Finding the biaxial strain in its plane that gives PbI2 (single layer) the wanted band gap

At what biaxial strain in its plane does the band gap of PbI2 (single layer) come to 2.48 eV, to within 0.01 eV? I looked for it with PBEsol, run in VASP 6.6.1. The runs are limited to -1, 0, +1 and +2 %.

I started at +2 %. That gives 2.38 eV. Since the first run already used a setting at the end of the range, there was nowhere to go but back. Its value had been too low. I moved to +1 %. That run gives 2.41 eV. A straight line through the last two runs reaches the target at about -1.3 %. The nearest available setting is -1 %, which gives 2.48 eV. That is within the tolerance, so the search stops here.

I have put every run in the table below, in order.

\begin{tabular}{lr}
\hline
strain (\%) & band gap (eV) \\
\hline
2 & 2.38 \\
1 & 2.41 \\
-1 & 2.48 \\
\hline
\end{tabular}